# Si4SnC5 (Cm): reaching a target transverse strain by varying the strain along [010] under uniaxial stress

Using the unnamed code with PBEsol, we search for the strain along [010] under uniaxial stress at which the transverse strain of Si4SnC5 (Cm) equals 0.17 % to within 0.02 %. Calculations can be run only at the settings -1, -0.5, +0.5 and +1 %.

A first run at -0.5 % gives a value of 0.09 %.

We know that a crystal that is stretched in one direction usually shrinks across it. With the current value too low, this points to -1 % as the next setting, and the run there gives 0.17 %. With this, the target of 0.17 % is met within the tolerance, and we stop.